This section identifies which of 13 crystals of space group P-3m1 reaches a mean nearest-neighbour distance of 2.383 Å to within 0.030 Å. Each candidate is calculated in turn with PBE in SIESTA.

The candidates and their known mean atomic mass are as follows.

\begin{tabular}{lr}
\hline
candidate & mean atomic mass (u) \\
\hline
Nb4Al2CN & 56.45 \\
Fe3Co2Pd & 65.30 \\
Hf5NbC2N4 & 88.78 \\
TiMo3N4 & 48.97 \\
La2Se3 & 102.95 \\
MnTl2CoBr6 & 100.21 \\
Nb4CN3 & 53.21 \\
FePt5 & 171.87 \\
MgCu2SiO4 & 30.43 \\
LiTiS2 & 29.73 \\
Ca2PbF6 & 44.59 \\
BaAg2O2 & 77.01 \\
SiSn & 73.40 \\
\hline
\end{tabular}

Earlier results for crystals of space group P-3m1 link a higher mean atomic mass to a larger mean nearest-neighbour distance in most cases, and the candidates are chosen accordingly.

The calculation begins with Nb4CN3 and yields 2.207 Å. This is below the target, so a crystal with a higher mean atomic mass is next: BaAg2O2, with 77.01 u. It gives 2.534 Å. The linear estimate from the last two results places the target near a mean atomic mass of 66.02 u. The closest remaining candidate is Fe3Co2Pd, at 65.30 u, which yields 2.464 Å. To lower the result, we select Nb4Al2CN, with a lower mean atomic mass of 56.45 u. Its value is 2.357 Å. The search is thus complete after four runs, with this crystal as the result.